Locating the pressure at which Zr2HfNbO8 (R-3m) attains a target volume per atom

For Zr2HfNbO8 (R-3m), the pressure required for a volume per atom of 10.86 Å³ within 0.02 Å³ is located by successive PET-OMat-S runs in UPET 0.3.1. Calculations are available only at the following settings: 0, 2.5, 5 and 7.5 GPa.

At 0 GPa, the initial calculation yields 10.97 Å³. The current value is too high. Since pressure lowers the volume per atom, the next run uses 5 GPa and gives 10.75 Å³. Taking the last two results as linear gives about 2.5 GPa for the target. The nearest available setting is 2.5 GPa, with 10.86 Å³. This meets the target of 10.86 Å³ within tolerance, and the search stops.